This experiment searches 10 crystals of space group R3 for a band gap of 0.702 eV, with a tolerance of 0.100 eV. The band gap of each candidate is obtained separately with PBE in the unnamed plane-wave code.

The candidates with their known mean atomic mass are as follows.

| candidate | mean atomic mass (u) |
|---|---|
| Li7SbO6 | 19 |
| Mg2TiGeO6 | 27 |
| Sc2AlBiO6 | 42 |
| MgCdSn2O6 | 47 |
| AlGaIn2S6 | 52 |
| MgZnGe2O6 | 33 |
| TiAl2BiO6 | 41 |
| Co4Si3Ge | 49 |
| Al4Pt3Ir | 111 |
| Cd2SiSnO6 | 47 |

Earlier work on crystals of space group R3 shows that a higher mean atomic mass is mostly found together with a smaller band gap, and this is used to direct the search. Li7SbO6 is calculated first, giving a band gap of 3.545 eV. Too high. Moving to a higher mean atomic mass, the search takes AlGaIn2S6, whose mean atomic mass is 52 u, and obtains 0.750 eV. This crystal is therefore the one sought, and no further candidates are examined.